For MgCdSiGeO6 (R3), the biaxial strain in the (0001) plane is varied until the minimum direct gap equals 4.697 eV within 0.020 eV. Each run uses GLLB-SC in GPAW. The structures used here come from a prior relaxation with PBE. Only the settings 0, +0.75, +1.5 and +2.25 % are accessible to the calculations.

The first run, at 0 %, gives 5.074 eV. The first run used the outermost setting and gave a value that is too high. Only settings on one side remain, so the next run uses +1.5 %. It gives 4.825 eV. By a linear estimate through the last two points, the target lies at about +2.27 %. The next run uses +2.25 % and yields 4.686 eV. This meets the target of 4.697 eV within the tolerance, and the search is complete after three runs.